The task is to find the biaxial strain in the (0001) plane at which GaAlP2 (R3m) has a band gap of 1.47 eV, to within 0.03 eV. I use PBE in GPAW for the runs. Calculations can be run at 0, +1.2, +2.4 and +3.6 %, but not at values in between or beyond these.

My first run is at +2.4 % and gives 1.20 eV. Since the result is too low and one point does not show the direction, I add a run at +3.6 %. It yields 0.96 eV. The straight line through the last two results crosses the target at about +1.0 %. At the nearest setting, +1.2 %, I get 1.47 eV. That is within the tolerance, so the search stops here.

Below is the full list of runs described above, from first to last.

| strain (%) | band gap (eV) |
|---|---|
| 2.4 | 1.20 |
| 3.6 | 0.96 |
| 1.2 | 1.47 |